## Finding the share of Pb replaced by Zn that gives PbSe (rock salt) the wanted extinction coefficient at 193 nm

At which share of Pb replaced by Zn does the extinction coefficient at 193 nm of PbSe (rock salt) come to 1.60, within 0.05? Calculations with r2SCAN in VASP 6.6.1 answer this. Keep in mind that calculations are possible at 0, 25, 50, 75 and 100 % only.

We start at 100 % and obtain 2.44. Since the starting setting was an extreme one and its result came out too high, the search can only move in one direction. Trying 75 % gives 1.93. Next, a linear estimate from the last two runs gives about 59 %, so the run is made at 50 %. It gives 1.73. Drawing a straight line through the last two results gives an estimate of about 34 %. We run at 25 %, the nearest available setting, and get 1.60. That is close enough to 1.60 to lie within the tolerance, so the search stops after four runs.